## Tuning the density of Nb3MoO6 (R3) by biaxial strain in the (0001) plane

Looking for the biaxial strain in the (0001) plane that gives Nb3MoO6 (R3) a density of 6.96 g/cm³ (within 0.01 g/cm³). Using r2SCAN in VASP 6.6.1. Settings are limited to -0.5, 0, +0.5 and +1 %. Other values cannot be run.

Started at 0 %. Result: 6.91 g/cm³.

The result is too low. From physics, stretching a crystal usually lowers its density. So the search goes to −0.5 %. It gives 6.95 g/cm³. Close enough to 6.96 g/cm³. Search done after two runs.